Problem: from 11 crystals of two elements, find a crystal with a Young's modulus of 164 GPa (tolerance 9 GPa). The Young's modulus is computed with PET-OMAD-S in UPET for one candidate at a time. Values of volume per atom, known from earlier calculations, are as follows for each candidate.

<table>
<tr><th>candidate</th><th>structure</th><th>volume per atom (Å³)</th></tr>
<tr><td>AlNi</td><td>P4/mmm</td><td>11.735</td></tr>
<tr><td>PdIr</td><td>Pmmm</td><td>14.236</td></tr>
<tr><td>La2Bi</td><td>I4/mmm</td><td>33.052</td></tr>
<tr><td>TiAl2</td><td>fluorite</td><td>19.375</td></tr>
<tr><td>PdSe</td><td>rock salt</td><td>17.489</td></tr>
<tr><td>CdCl2</td><td>Pnnm</td><td>24.423</td></tr>
<tr><td>NbP</td><td>rock salt</td><td>15.923</td></tr>
<tr><td>AuPt</td><td>R-3m</td><td>15.913</td></tr>
<tr><td>Ca2Si</td><td>antifluorite</td><td>29.638</td></tr>
<tr><td>InN</td><td>rock salt</td><td>12.580</td></tr>
<tr><td>Ca2Bi</td><td>I4/mmm</td><td>32.006</td></tr>
</table>

For crystals of two elements, earlier results suggest that a larger volume per atom usually comes with a lower Young's modulus, so the choice follows that trend. For La2Bi, chosen first, the result is 28 GPa. This is too low, so a crystal with a smaller volume per atom is taken next: TiAl2, with 19.375 Å³. It gives 39 GPa. The result is below the target. The next candidate should have a smaller volume per atom, and AlNi (volume per atom 11.735 Å³) gives 163 GPa. Since this value is within the tolerance of the target, the crystal is the one sought, found after three runs.